Which of 13 films with (110) faces has an ionisation energy of 5.61 eV, within 0.06 eV? The ionisation energy is calculated for one candidate at a time, with HSEsol in VASP. The geometries were taken from an earlier relaxation with PBE.

The following table lists the candidates together with their band gap, taken from earlier calculations.

```
candidate     crystal structure                     film  band gap (eV)
ZnTe(110)           zinc blende                   10.9 Å          2.401
AlCuS2(110)               I-42d                    7.6 Å          2.922
InSb(110)           zinc blende                   14.1 Å          0.915
CsRbI2(110)                   –  11 Å, Rb at the surface          4.274
KI(110)               CsCl type                    6.1 Å          4.052
AlAs(110)           zinc blende                   10.1 Å          1.396
GaCuSe2(110)              I-42d                    8.0 Å          1.961
InCuSe2(110)              I-42d                    4.1 Å          2.007
InN(110)            zinc blende                    3.6 Å          1.958
Li3Sb(110)                Fm-3m                   18.5 Å          1.476
SnS(110)                   Pnma                    9.5 Å          1.375
GaCuS2(110)               I-42d                    7.6 Å          2.494
CsTlI2(110)                   –  11 Å, Tl at the surface          3.570
```

A trend known from earlier results for films with (110) faces was used: a larger band gap mostly goes with a higher ionisation energy.

First, CsTlI2(110) is calculated, giving an ionisation energy of 6.44 eV.

A crystal with a smaller band gap is required, as the last value is too high. InCuSe2(110), whose band gap is 2.007 eV, yields 5.96 eV.

Since the value is too high, a candidate with a smaller band gap is chosen. SnS(110) (1.375 eV) gives 5.60 eV.

The target 5.61 eV is thereby met, so this crystal was taken as the one looked for.